### Searching crystals of space group P6_3mc for a target minimum direct gap

Among 11 crystals of space group P6_3mc, we look for a minimum direct gap of 0.457 eV, give or take 0.100 eV. The candidates are calculated one after another using HSE06 in PySCF. Before these calculations, all structures had been relaxed with PBEsol. Below, each candidate is listed with its mean atomic mass, which we already know.

| candidate | mean atomic mass (u) |
|---|---|
| KZnSb | 75.41 |
| ZnHgSe2 | 105.98 |
| KSnP | 62.93 |
| ZnHgS2 | 82.52 |
| ZnS | 48.72 |
| ZnCdSe2 | 83.93 |
| ZnPbSe2 | 107.63 |
| SnC | 65.36 |
| HgZnTe2 | 130.29 |
| KSnAs | 77.58 |
| SiC | 20.05 |

In earlier results for crystals of space group P6_3mc, mean atomic mass and minimum direct gap mostly move in opposite directions: a higher mean atomic mass tends to mean a smaller minimum direct gap.

Our first calculation is for ZnHgS2, and it gives a minimum direct gap of 1.202 eV. We need to come down, so we try a higher mean atomic mass: ZnHgSe2 at 105.98 u, which gives 0.471 eV. That matches the target of 0.457 eV, so this is the crystal we were looking for, found after two runs.